At which share of Zr replaced by Hf does the density of La4Zr3O12 (R-3) reach 7.74 g/cm³, within 0.09 g/cm³? Calculations with PBEsol in VASP 6.6.1 should answer this. Only a fixed set of settings can be run here: 0, 33.3, 66.7 and 100 %.

The search begins at 0 %, with a result of 6.61 g/cm³. We started at the end of the range, and the result came out too low. That leaves settings on one side only. Next is 33.3 %, which gives 7.21 g/cm³.

The last two runs, joined by a straight line, point to about 63 %. So the next run is at 66.7 %, the nearest setting available, and it gives 7.80 g/cm³. The search ends at 66.7 %, where 7.80 g/cm³ is close enough to 7.74 g/cm³.